At which share of Ba replaced by Pb does the density of BaZnO2 (P3_121) reach 5.88 g/cm³, to within 0.10 g/cm³? We answer this with PBEsol calculations in SIESTA 5.4.2. Runs are possible only at the following settings: 0, 33.3, 66.7 and 100 %.

Our first run is at 66.7 %. It yields 7.37 g/cm³. Too high so far, and with one point the direction is unknown. The run at 0 % gives 5.88 g/cm³. This meets the target of 5.88 g/cm³ within the tolerance, so no further runs are needed. In total the search took two runs.